Matching a target ionisation energy within films with (11-20) faces

The question here is which of 12 films with (11-20) faces has an ionisation energy of 6.38 eV, within 0.10 eV. We calculate the ionisation energy for one candidate at a time with PBEsol in Quantum ESPRESSO. We start from the band gap of the candidates, which earlier calculations have already provided.

```
candidate,crystal structure,film,band gap (eV)
AlGaB2N4(11-20),P3m1,4.3 Å,1.6
CsKPtC2(11-20),–,"10 Å, Cs at the surface",0.9
LiInS2(11-20),–,"8 Å, S at the surface",2.5
Cd2Si2SbP3(11-20),–,"8 Å, Sb at the surface",0.4
Tl3AsSe3(11-20),R3m,9.7 Å,1.0
Y6Sc3Al3Se4O14(11-20),–,"8 Å, Se at the surface",2.5
AlInS3(11-20),R3c,9.4 Å,1.4
KSn2AsBr2(11-20),P-6m2,4.2 Å,1.2
CuCl(11-20),wurtzite,7.5 Å,1.4
Y3AlN4(11-20),R-3m,6.7 Å,1.1
Al3Ga2B5N10(11-20),–,"7 Å, Ga at the surface",2.0
AlH3(11-20),R-3c,4.4 Å,2.9
```

Earlier results for films with (11-20) faces show that those with a larger band gap mostly have a higher ionisation energy. We use that to pick the next candidate.

1. Our first calculation is for Al3Ga2B5N10(11-20). The result is 5.21 eV.
2. To bring the value up, we choose a crystal with a larger band gap, namely LiInS2(11-20) (2.5 eV). The result is 6.40 eV.

The result falls inside the tolerance, so this crystal is the one we were after.